Matching a prescribed electron affinity within a set of single layers that contain bromine

Which of 12 single layers that contain bromine has an electron affinity of 3.6 eV, within 0.1 eV? I calculate the electron affinity candidate by candidate with PBEsol in SIESTA. Known values of the mean nearest-neighbour distance, from earlier calculations, for each candidate:

\begin{tabular}{lr}
\hline
candidate & mean nearest-neighbour distance (Å) \\
\hline
TiBrN & 2.20 \\
LiAlBr4 & 2.53 \\
HfBrN & 2.32 \\
Zn2Br3Cl & 2.56 \\
ZrBrN & 2.34 \\
Mg4I5Br3 & 2.80 \\
Mg4IBr7 & 2.71 \\
Mg4I3Br5 & 2.75 \\
Mg2Br3Cl & 2.62 \\
CrCoS2Br2 & 2.32 \\
NbS2Br2 & 2.40 \\
SnPbI2Br2 & 3.07 \\
\hline
\end{tabular}

Guide for the search: among single layers that contain bromine, earlier results show that a larger mean nearest-neighbour distance mostly comes with a smaller electron affinity.

The first candidate is TiBrN, which gives 5.7 eV. The last value is too high. I continue with Mg2Br3Cl, whose mean nearest-neighbour distance of 2.62 Å is larger, and get 2.1 eV. Drawing a straight line through the last two results gives a mean nearest-neighbour distance of about 2.45 Å for the target. Of those left, NbS2Br2 is closest, at 2.40 Å. The result is 4.1 eV. I estimate with a straight line through the last two results that the target lies at a mean nearest-neighbour distance of about 2.46 Å. The nearest remaining candidate, LiAlBr4 (2.53 Å), gives 3.6 eV. The result is close enough to 3.6 eV, so this crystal is my answer.